**GaInSe2 (P3m1): setting density by biaxial strain in the (0001) plane**

Search over biaxial strain in the (0001) plane for GaInSe2 (P3m1). Target density: 5.24 g/cm³ ± 0.01 g/cm³. Method PBE+D3(BJ), program GPAW 26.7.0. We can compute at -0.75, 0, +0.75 and +1.5 %, and at no setting in between.

Run 1: −0.75 %, result 5.35 g/cm³. Current result: too high. Because stretching a crystal usually lowers its density, 0 % is the setting to try next. The run gives 5.29 g/cm³. Drawing a line through the last two results gives about +0.63 %. At +0.75 % the result is 5.24 g/cm³. This result is close enough to 5.24 g/cm³, and the search ends.